The lattice parameter a of MgSnO2 (P4mm) depends on the pressure. Using LDA in VASP, we search for the setting that brings it to 3.7620 Å, within 0.0020 Å. Each run must use one of the following settings: 0, 1, 2 and 4 GPa.

We begin at 0 GPa and obtain 3.7955 Å. It is known that pressure usually shortens the lattice parameters. With the present value too high, the search therefore continues with 2 GPa, and the result is 3.7749 Å. A straight line through the last two runs reaches the target at about 3.3 GPa. The nearest available setting is 4 GPa, which gives 3.7613 Å. This agrees with the target of 3.7620 Å within the tolerance, which concludes the search after three runs.

A complete list of the runs, given in the order in which they were performed, appears in the table below.

<table>
<tr><th>pressure (GPa)</th><th>a (Å)</th></tr>
<tr><td>0</td><td>3.7955</td></tr>
<tr><td>2</td><td>3.7749</td></tr>
<tr><td>4</td><td>3.7613</td></tr>
</table>